A search of crystals that contain aluminium for a given volume per atom

Among 9 crystals that contain aluminium, which has a volume per atom of 11.041 Å³, within 0.500 Å³? We calculate the volume per atom for one candidate after another with MACE-MPA-0 in MACE 0.3.16. The candidates and their known mean atomic masses:

| candidate | structure | mean atomic mass (u) |
|---|---|---|
| Er3AlN | Pm-3m | 108.55 |
| Al6Ni5Cu | Cmmm | 43.24 |
| Al3CuAg | R3m | 50.47 |
| Al2CoPt3 | P4mm | 116.36 |
| Zr3AlC2 | P6_3/mmc | 54.11 |
| MgAlGa3CdO8 | R3m | 35.78 |
| Al2SbP | P3m1 | 51.67 |
| ScVAl2Sb2 | F222 | 65.56 |
| CsAlTeS | Pmm2 | 79.89 |

Earlier results for crystals that contain aluminium show that those with a higher mean atomic mass mostly have a larger volume per atom. This guides the choice of the next candidate. Start with Zr3AlC2. The result is 15.951 Å³. The value exceeds the target, so the choice moves to a lower mean atomic mass. MgAlGa3CdO8 (35.78 u) gives 11.082 Å³. Since this agrees with the target 11.041 Å³, the crystal sought has been found.